Which of 17 crystals that contain scandium has a density of 8.3 g/cm³, within 0.4 g/cm³? I calculate the density with LDA in VASP, one candidate at a time.

I do not need to calculate the mean atomic mass. It is known for all candidates and listed here.

```
candidate         structure  mean atomic mass (u)
ScAl                   R-3m                 35.97
LiSc                 P4/mmm                 25.95
ScAs              rock salt                 59.94
ScB2                 P6/mmm                 22.19
ScTaN                 P-3m1                 79.97
NaScSe2              P4/mmm                 56.47
ScB2            cubic Laves                 22.19
ScIr3            Cu3Au type                155.40
ScCo3B2              P6/mmm                 40.56
ScAl3N4                  Cm                 22.74
ScCo              CsCl type                 51.94
ScS               rock salt                 38.51
ScInCu4               F-43m                 68.99
ScAl3                I4/mmm                 31.48
ScCu              CsCl type                 54.25
ScPt              CsCl type                120.02
BaScO3     cubic perovskite                 46.06
```

Earlier results for crystals that contain scandium show that those with a higher mean atomic mass mostly have a higher density. I use this to guide my choice.

The first candidate is NaScSe2. Its density comes out as 4.6 g/cm³. To bring the value up, I go to a crystal with a higher mean atomic mass: ScTaN (79.97 u). It gives 9.9 g/cm³. A straight line through the last two results puts the target at a mean atomic mass of about 72.88 u. Of the crystals left, ScInCu4 comes nearest, with 68.99 u, and it gives 8.4 g/cm³. This is the crystal I was looking for, so the search ends here.